The following question is considered: which of 10 crystals that contain tellurium has a density of 5.129 g/cm³, within 0.100 g/cm³? The density is obtained with optB88-vdW in VASP 6.6.1, one candidate after another.

The mean atomic mass of each candidate is already known and is listed in the table below.

| candidate | structure | mean atomic mass (u) |
|---|---|---|
| SnPb5TeSe5 | P3m1 | 139.76 |
| GeBi2Te4 | R-3m | 143.00 |
| AlCuTe2 | I-42d | 86.43 |
| Sb2TeSe2 | R-3m | 105.81 |
| MgCdTe2 | R3m | 97.98 |
| GeBiSbTe4 | I-4m2 | 130.54 |
| MgTe | P4_2/mnm | 75.95 |
| Hg4TeSe3 | P-43m | 145.86 |
| Pb2TeS | R-3m | 143.51 |
| Al2CuAgTe4 | I-42m | 91.97 |

For crystals that contain tellurium, a higher mean atomic mass has mostly been found to go with a higher density in earlier results, and the choice of the next candidate is guided accordingly. The search begins with Hg4TeSe3, and its density is found to be 7.554 g/cm³. To lower the result, a crystal with a lower mean atomic mass is required, and Sb2TeSe2, with 105.81 u, is selected. It gives 5.956 g/cm³. A straight line through the last two results places the target at a mean atomic mass of about 85.08 u. Of the candidates left, AlCuTe2 comes nearest, with 86.43 u, and it gives 5.121 g/cm³. Since this value lies within the tolerance, the crystal is identified as the one that was sought, three runs having been made in all.